For BiFeO3 (R3c), the biaxial strain in the (0001) plane was sought at which the volume per atom equalled 11.568 Å³ to within 0.008 Å³. The runs used PBEsol in VASP 6.6.1. Calculations could be carried out only at 0, +0.5, +1 and +1.5 %.

The search began at 0 %, which gave 11.516 Å³. Because stretching a crystal usually gives it more volume, a result that was too low indicated which side to search next. The workflow ran +1 % and obtained 11.628 Å³.

A linear estimate from the last two runs put the target at about +0.46 %, so the next run was made at the nearest available setting, +0.5 %. It gave 11.568 Å³. With the result within the tolerance around the target of 11.568 Å³, the search was complete after three runs.